Which strain along [100] under uniaxial stress gives Ag4SiGeS6 (P1) the transverse strain we want

Goal: find the strain along [100] under uniaxial stress at which the transverse strain of Ag4SiGeS6 (P1) is 0.7 %, give or take 0.1 %. The calculations are done with r2SCAN in VASP 6.6.1. Only a fixed set of settings is available for runs, namely -2, -1, +1 and +2 %.

Starting at −1 %, we get 0.4 %. So far the result is too low. The physics helps here: a crystal that is stretched in one direction usually shrinks across it. Following that, we go to −2 %, which gives 0.7 %. With that, the result is inside the tolerance and no further runs are needed.